At which biaxial strain in the (001) plane does the band gap of Ga2AsP (P-4m2) reach 0.98 eV, within 0.02 eV? We answer this with PBEsol calculations in VASP. You can only run the calculation at the following settings: -4.5, -3, -1.5 and 0 %.

The first run, at 0 %, gives 1.05 eV. Our first run sat at the end of the range of settings, and its value came out too high. Only settings on one side remain, so we try -3 % next, which gives 0.80 eV. From a straight line through the last two points, the target should lie near -0.8 %. The closest setting we can use is -1.5 %, and there the result is 0.97 eV. That is close enough to the target of 0.98 eV, and we stop after three runs.